The mean nearest-neighbour distance of Nb (bcc) depends on the thickness of a film with (001) faces. Runs with SevenNet-0 in SevenNet are used to find where it comes to 2.795 Å, within 0.002 Å. Runs can only be done at 6.6, 9.9, 13.2 and 16.5 Å. Nothing in between is available.

A first run at 9.9 Å gives a value of 2.820 Å.

This is too high, and a single run does not show which way to go. A second run at 6.6 Å gives 2.794 Å.

That is close enough to the target of 2.795 Å, so the search stops here after two runs.